The goal is an electron affinity of 4.7 eV, within 0.1 eV. We test 15 films that contain oxygen one by one, using PBE in SIESTA 5.4.2. The table lists the band gap of each candidate, taken from earlier calculations.

| candidate | crystal structure | film | band gap (eV) |
|---|---|---|---|
| Hf2SeO3(100) | – | 10 Å, Se at the surface | 1.0 |
| YOF(0001) | R-3m | 6.3 Å | 5.0 |
| YAlO3(11-20) | R-3c | 8.0 Å | 3.9 |
| Na2Nb2SeO5(10-11) | – | 9 Å, Se at the surface | 2.4 |
| AlAuO2(10-10) | P6_3/mmc | 12.7 Å | 0.3 |
| ScAlO3(001) | C2/m | 11.5 Å | 3.4 |
| ScGaO3(100) | C2/m | 12.7 Å | 3.4 |
| Al2O3(001) | C2/m | 22.0 Å | 2.8 |
| Ba2LaNbO6(010) | C2/m | 6.1 Å | 2.7 |
| MgZn3O4(010) | Cm | 4.9 Å | 2.0 |
| GaInO3(0001) | R-3 | 14.3 Å | 1.6 |
| MgTa2O6(001) | P4_2/mnm | 13.9 Å | 2.7 |
| BeO(10-10) | wurtzite | 11.7 Å | 6.1 |
| HfO2(001) | I4_1/amd | 7.9 Å | 3.6 |
| Na2Nb2SO5(10-11) | – | 9 Å, S at the surface | 2.7 |

In earlier results for films that contain oxygen, a smaller electron affinity mostly comes with a larger band gap. Candidates are chosen with this in mind. We start with YOF(0001). It gives 1.1 eV. Since the value is too low, we try Hf2SeO3(100). Its band gap of 1.0 eV is smaller. The result is 4.7 eV. The result is close enough to 4.7 eV, so this is the crystal looked for.